### Search over biaxial strain in the (001) plane for a chosen volume per atom in CaIrO3 (Cmcm)

The volume per atom of CaIrO3 (Cmcm) is to be brought to 11.92 Å³ (tolerance 0.02 Å³) by varying the biaxial strain in the (001) plane. Each run uses SevenNet-l3i5 in SevenNet 0.13.0. Runs can be set up at -0.8, 0, +0.8 and +1.6 %. Intermediate settings are not possible.

The first calculation, at 0 %, yields 11.67 Å³.

With the value too low, +1.6 % is taken next, since stretching a crystal usually gives it more volume. Obtained: 11.92 Å³.

That meets the target 11.92 Å³ within tolerance. Search stopped after two runs.